Young's modulus among crystals that contain potassium

Calculations with PBEsol in VASP, done one candidate at a time, are used to find which of 12 crystals that contain potassium has a Young's modulus of 62.76 GPa within 2.00 GPa. The table lists the mean nearest-neighbour distance for each candidate, known from earlier calculations.

| candidate | structure | mean nearest-neighbour distance (Å) |
|---|---|---|
| KPdF3 | cubic perovskite | 2.2862 |
| K4BeP2 | R-3m | 2.7201 |
| KCuAgI3 | Pmm2 | 2.8335 |
| K8Te3Se | Pm-3m | 3.4003 |
| KLiS | P4/nmm | 2.7271 |
| K3Na | Fm-3m | 4.2820 |
| KNbS2 | P6_3/mmc | 2.6345 |
| K2SrC2O6 | R-3m | 1.6880 |
| KLaC2O6 | Cm | 1.5422 |
| K2NaScF6 | Fm-3m | 2.2256 |
| CsKMgSe2 | P-4m2 | 2.9773 |
| KNa5P2 | P-6m2 | 2.8803 |

Among crystals that contain potassium, a larger mean nearest-neighbour distance has mostly gone with a lower Young's modulus in earlier results, and the search uses this to choose.

For CsKMgSe2, the first candidate, the calculation gives 23.54 GPa. Since the result falls short of the target, KPdF3 follows, its mean nearest-neighbour distance being smaller at 2.2862 Å. The result is 57.47 GPa. The last two points, taken on a straight line, suggest a mean nearest-neighbour distance of about 2.1785 Å. The best remaining match is K2NaScF6, with 2.2256 Å, and its result is 63.13 GPa. This is the crystal the search was looking for, found after three runs.